The pressure at which the mean nearest-neighbour distance of NiAgAsBr (R3m) reaches 2.5450 Å, within 0.0040 Å, is sought here by calculations with PBE in SIESTA. The settings considered here are restricted to 0, 1.5, 3, 4.5 and 6 GPa.

At 3 GPa, a value of 2.5048 Å is obtained. It is known that pressure usually brings the atoms closer together. With the current value too low, the calculation was therefore repeated at 1.5 GPa, which yielded 2.5229 Å. A straight line through the last two runs reaches the target at about −0.3 GPa. The nearest available setting, 0 GPa, gives 2.5450 Å. With this value, the target of 2.5450 Å is met within the tolerance, so the search was ended after three runs.